Tuning the volume per atom of MoN (NiAs type) by strain along [11-20] under uniaxial stress

Target: a volume per atom of 9.87 Å³ for MoN (NiAs type), within 0.01 Å³. Parameter: strain along [11-20] under uniaxial stress. Method: PBEsol in VASP. Permitted settings for the runs: 0, +1.5, +3 and +4.5 %.

The search starts at 0 %, with a result of 9.80 Å³. Stretching a crystal usually gives it more volume, and the value so far is too low. The next run accordingly uses +1.5 % and yields 9.87 Å³. The result is within the tolerance, so no further runs are needed. Total: two runs.